The task is to find the strain along [11-20] under uniaxial stress at which Si2Ge5C (P3m1) has a density of 4.693 g/cm³. A deviation of 0.008 g/cm³ is allowed. Each run is a calculation with PBEsol, done in GPAW. A calculation is possible at -3, -1.5, 0, +1.5 and +3 %, but at no other setting.

At 0 %, the first calculation gives 4.613 g/cm³.

The value so far is too low. We know that stretching a crystal usually lowers its density. So the next setting is -1.5 %, on the side this points to. It gives 4.653 g/cm³.

A linear estimate from the last two runs gives about -3.0 %. The nearest available setting is -3 %. There we get 4.691 g/cm³.

This is within the tolerance, so the search ends.